The task is to find the biaxial strain in the (0001) plane at which Al3GaO6 (R-3) has a band gap of 7.038 eV, to within 0.040 eV. Calculations with PBE0@PBE, performed in GPAW 26.7.0, provide the answer. Before the present calculations, all structures were relaxed with PBE. Only the settings -1, 0, +1 and +2 % can be used in the calculations.

At +1 %, the calculation yields 6.773 eV. This is too low. Since a single run does not show in which direction to proceed, a second run is made at +2 %. It gives 6.484 eV. According to a straight line through the last two points, the target lies at roughly +0.1 %. At 0 %, the nearest available setting, the value is 7.032 eV. The result falls within the tolerance, and the search stops after three runs.